**Matching a target volume per atom within crystals that contain barium**

A volume per atom of 14.9 Å³, within 0.6 Å³, is sought among 10 crystals that contain barium. The volume per atom of each candidate is obtained separately from a MACE-MPA-0 calculation in MACE. For each candidate, the table gives the mean atomic mass, which is known in advance.

| candidate | structure | mean atomic mass (u) |
|---|---|---|
| BaCaCu2Se4 | P4/mmm | 78 |
| Ba2ScNbO6 | Pmm2 | 51 |
| BaLaBiH8 | C2 | 45 |
| BaAlSi | P-6m2 | 64 |
| Ba2CaTi3O9 | Cmmm | 40 |
| BaSrTi2Te6 | P-6m2 | 109 |
| Ba3CaNb2O9 | P6_3/mmc | 52 |
| BaLi5 | P6/mmm | 29 |
| BaSi6N8 | Imm2 | 28 |
| BaTi2PbO6 | Fm-3m | 54 |

Within crystals that contain barium, previous results suggest that a higher mean atomic mass usually comes with a larger volume per atom, so the mean atomic mass serves as a guide. The crystal BaCaCu2Se4 comes first, and its volume per atom turns out to be 25.7 Å³. As the result is too high, the search moves to a lower mean atomic mass and takes BaLaBiH8 (45 u), which comes out at 14.4 Å³. The value is close enough to the target of 14.9 Å³, so the search ends with this crystal.